The aim is a volume per atom of 34.877 Å³ (tolerance 0.040 Å³) for Cs2SeBr6 (Fm-3m), to be reached by varying the biaxial strain in the (001) plane. Calculations use PBE in SIESTA. Runs can be carried out only at -1, -0.5, 0, +0.5 and +1 %, with no intermediate settings.

The search begins at 0 %, with a result of 35.253 Å³. −0.5 % is chosen next because the value is too high and stretching a crystal usually gives it more volume. This run gives 35.068 Å³. The last two results, joined by a straight line, meet the target at roughly −1.02 %. At −1 %, the nearest setting, the calculation yields 34.897 Å³. The search is complete after three runs, since this value matches the target within the tolerance.